Target: a shear modulus of 35 GPa, within 1 GPa, among 12 crystals with the half-Heusler structure. Candidates are computed in turn with SevenNet-0 in SevenNet 0.13.0. Each candidate's mean nearest-neighbour distance, taken from earlier calculations:

```
candidate	mean nearest-neighbour distance (Å)
VFeSb	2.5212
VNiSi	2.3656
LuNiSb	2.7146
AlInPd	2.6908
TiNiSb	2.5776
KInPd	3.0104
AlInCu	2.6412
YNiSb	2.7558
HfCoSi	2.5004
CoPtSi	2.3957
TiNiSn	2.5753
TiFeSb	2.5595
```

For crystals with the half-Heusler structure, earlier results suggest that the shear modulus is mostly lower where the mean nearest-neighbour distance is larger, so the choice follows the mean nearest-neighbour distance.

The first candidate, TiFeSb, gives 49 GPa.

This is too high. The next candidate should have a larger mean nearest-neighbour distance. LuNiSb, at 2.7146 Å, gives 35 GPa.

This crystal is the one the search was looking for.